We want the band gap of BN (P6_3/mmc) at 3.39 eV, within 0.01 eV. Calculations with rVV10 in VASP 6.6.1 tell us which biaxial strain in the (0001) plane achieves this. We restrict the search to -1, 0, +1 and +2 %, since these are the only settings at which a run is possible.

We start with 0 % and obtain 3.56 eV. That is too high, and one run does not show which way to go, so we try -1 %. It gives 3.64 eV. We fit a straight line to the last two runs and read off about +2.1 %. The run at +2 %, nearest to that, gives 3.39 eV. The result matches 3.39 eV within the tolerance, which ends the search.